Using HSE06+D3(BJ) in VASP, the band gap of 15 crystals that contain tellurium is calculated one at a time until one comes to 2.13 eV, within 0.10 eV. These values were computed on structures that had already been relaxed with PBEsol.

For every candidate the mean atomic mass is already available, as shown in the following table.

```
candidate,mean atomic mass (u)
ZnBeTeSe (P3m1),70.24
Zn3CdTe4 (P-43m),102.37
Cd4HgTe3Se2 (Imm2),119.10
LaCuTeO (P4/nmm),86.51
Sr4TeS3 (Pm-3m),71.78
ZnTe (NiAs type),96.49
Mg3Te2Se (Imm2),67.85
Mg2TeSe (Pmn2_1),63.80
Cd4Te3Se (P3m1),113.93
AgSbTe2 (R-3m),121.21
CdPbTeSe (P3m1),131.55
Hg2TeS (P3m1),140.21
La2TeO2 (I4/mmm),87.48
Al2Ga2CdHgTe8 (C2),109.09
ZnTe (wurtzite),96.49
```

Earlier results for crystals that contain tellurium show that those with a higher mean atomic mass mostly have a smaller band gap, so I used that to guide the choice.

1. I started with Mg3Te2Se, which gave 3.00 eV.
2. The value is too high, so the next choice was LaCuTeO, whose mean atomic mass is higher at 86.51 u. It came out at 2.17 eV.

Since that is close enough to 2.13 eV, this crystal is the one the search was meant to find, and the search ends after two runs.